At which biaxial strain in the (100) plane does the density of Ni2Cu3 (C2/m) reach 9.27 g/cm³, within 0.01 g/cm³? We answer this with PET-MAD-S 1.6 calculations in UPET 0.3.1. We can only run the calculation at the following settings: -0.75, 0, +0.75 and +1.5 %.

We start at 0 % and obtain 9.35 g/cm³.

So far the result is too high. We know that stretching a crystal usually lowers its density, and this tells us which side to move to. The next setting is +0.75 %, and it gives 9.27 g/cm³.

That is within the tolerance, and the search ends here.